The question is at which strain along [11-20] under uniaxial stress the volume per atom of Mn3CdTe4 (P-3m1) reaches 24.93 Å³, within 0.01 Å³. Calculations with PBE in VASP 6.6.1 answer it. Calculations can be performed at 0, +1, +2 and +3 % and at no other setting.

The search starts at 0 %. The result is 24.73 Å³. The last result was too low. It follows from physics that stretching a crystal usually gives it more volume. The search accordingly proceeds to +2 %. The run gives 24.86 Å³. A linear estimate from the last two runs gives about +3.1 %. The closest setting available is +3 %. The run there gives 24.93 Å³. The target of 24.93 Å³ is met within the tolerance. The search stops here.

The table below lists all runs described above, in the order in which they were made.

| strain (%) | volume per atom (Å³) |
|---|---|
| 0 | 24.73 |
| 2 | 24.86 |
| 3 | 24.93 |